The question is at which pressure the minimum direct gap of AlGa2P3 (Cm) reaches 1.528 eV, within 0.005 eV. This is answered by calculations with PBEsol in VASP. Only a fixed set of settings can be used for the runs, namely 0, 1, 2, 3 and 4 GPa.

The first run, at 0 GPa, gives 1.452 eV. The first run was made at an extreme of the available settings, and its result was too low. Only settings on one side therefore remain, so 2 GPa was tried next. This gave 1.505 eV.

From a straight line through the two most recent results, the target should be met near 2.9 GPa. The run was made at 3 GPa, the nearest possible setting, giving 1.526 eV. The target of 1.528 eV is thus met within tolerance, and the search stops here.